For FeNiB (Fmmm), the question is at which strain along [001] under uniaxial stress the density reaches 8.11 g/cm³, within 0.01 g/cm³. Calculations with PBEsol in VASP 6.6.1 answer it one run at a time. The calculations can only be carried out at a fixed set of settings, namely -1.5, 0, +1.5 and +3 %.

At -1.5 %, the starting point, the result is 8.14 g/cm³. It is known that stretching a crystal usually lowers its density. Because the result obtained so far is too high, the next run uses +1.5 %, and it yields 8.06 g/cm³. A linear estimate from the last two runs puts the target near -0.4 %. The nearest setting we can use is 0 %, and it yields 8.10 g/cm³. The value now falls within the accepted range around the target, so the search is complete after three runs.